# Finding the biaxial strain in the (001) plane for a set band gap in K2Te (antifluorite)

The search varies the biaxial strain in the (001) plane until the band gap of K2Te (antifluorite) matches 2.166 eV within 0.002 eV, using PBEsol in VASP 6.6.1. Runs are possible at -2, -1, 0, +1 and +2 % only.

Starting at 0 %, the calculation gives 2.155 eV. The result lies below the target. A second run at -1 % shows the direction and gives 2.162 eV. The last two runs, joined by a straight line, point to about -1.6 %. The search takes -2 %, the nearest available, and obtains 2.166 eV. This result is close enough to 2.166 eV, and the search ends after three runs.